Selecting from crystals of four elements by target minimum direct gap

This brief searches 12 crystals of four elements for a minimum direct gap of 1.9 eV within 0.1 eV. Candidates are calculated one by one with PBE+D2 in Quantum ESPRESSO. The volume per atom of each candidate, from earlier calculations, is listed below.

| candidate | volume per atom (Å³) |
|---|---|
| Mg2ZnCdO4 (P4mm) | 10.8 |
| ScAl2InN4 (I-4m2) | 10.4 |
| KSr2AsBr2 (P-6m2) | 34.4 |
| Mg2ZnCdS4 (P4mm) | 17.8 |
| Sr2VInO6 (Fm-3m) | 12.7 |
| Al4TeSe2S (P3m1) | 25.2 |
| Y2ScInN4 (I-4m2) | 13.4 |
| KSr2AsCl2 (P-6m2) | 31.9 |
| ZrCdSeC (P3m1) | 22.1 |
| KSr2AsI2 (P-6m2) | 38.2 |
| GaIn2AsP2 (Imm2) | 23.9 |
| Sr2InPO6 (Fm-3m) | 11.7 |

In crystals of four elements, as earlier results show, a smaller minimum direct gap mostly accompanies a larger volume per atom. The search uses this as a guide. The first candidate is KSr2AsBr2, with a minimum direct gap of 0.6 eV. As the value is below the target, ScAl2InN4 is chosen next for its smaller volume per atom of 10.4 Å³. It yields 2.1 eV. By a linear estimate, the target corresponds to a volume per atom of about 13.6 Å³. Of the remaining candidates, Y2ScInN4 is closest at 13.4 Å³. Its result is 0.8 eV. Drawing a straight line through the last two points gives a volume per atom of roughly 10.9 Å³. Nearest among the rest is Mg2ZnCdO4 (10.8 Å³), yielding 1.9 eV. This crystal is the one sought, and the search ends.